**The transverse strain of Ag (fcc) as a function of strain along [110] under uniaxial stress, and where it meets the target**

We want to find the strain along [110] under uniaxial stress at which Ag (fcc) has a transverse strain of 0.46 %, within 0.10 %. The runs are done with EAM, using LAMMPS. The calculations are limited to a fixed set of settings, namely -3, -1.5, +1.5 and +3 %, and no values in between are available.

The first calculation is done at -3 %. It gives 0.99 %.

The value so far is too high. Since a crystal that is stretched in one direction usually shrinks across it, the next setting should lie on the side this indicates, and so we take +1.5 %, which gives -0.51 %.

If we draw a straight line through the last two points, it meets the target near -1.4 %. We take -1.5 %, the closest setting we have, and obtain 0.50 %.

This result is within the tolerance, so the search is finished.